# Search over biaxial strain in the (0001) plane for a chosen minimum direct gap of Ge2Sb2Te5 (P-3m1)

The aim is to find the biaxial strain in the (0001) plane that brings the minimum direct gap of Ge2Sb2Te5 (P-3m1) to 0.38 eV, with a tolerance of 0.01 eV. Runs were done with PBE in Quantum ESPRESSO 7.5. Prior to these calculations, the geometries were relaxed using another method, rVV10. Only a fixed set of settings can be used for the runs, namely -1.2, 0, +1.2 and +2.4 %.

The first run, at 0 %, gives 0.35 eV. Because the value lies below the target and the direction is unknown after one run, a run at +2.4 % followed. It gives 0.27 eV.

A linear estimate from the last two runs puts the target at about −0.9 %. The closest setting available, −1.2 %, was used and gives 0.38 eV. That lies within the tolerance, and no further runs were needed.